We want to find the thickness of a film with (100) faces at which NbP2 (C2/m) attains a mean nearest-neighbour distance of 2.4132 Å, to within 0.0050 Å. This is done with a series of calculations using PBEsol in Quantum ESPRESSO. For this question we are restricted to runs at 3.9, 7.7, 11.6 and 15.4 Å.

The search opens with a run at 11.6 Å, and the result is 2.4047 Å. The result is too low, but a single run leaves the direction open. A second calculation at 3.9 Å gives 2.3119 Å. The direction proved wrong, so we go to the other side, to 15.4 Å, where the result is 2.4166 Å. With this result inside the tolerance, the search stops, having taken three runs in total.